Calculations with PET-OMat-S in UPET are used to find at which strain along [0001] under uniaxial stress the volume per atom of LiC6 (P6/mmm) comes to 8.805 Å³, within 0.010 Å³. Runs could be performed at -1.6, -0.8, 0, +0.8 and +1.6 % and at no other settings.

To begin with, a run at 0 % gives 8.662 Å³. Here the value was too low, and stretching a crystal usually gives it more volume. The next setting chosen on that basis was +1.6 %, giving 8.810 Å³. The result falls within the tolerance, which concluded the search. Between the runs, interpolation gives about +1.546 % as the point where 8.805 Å³ is reached exactly.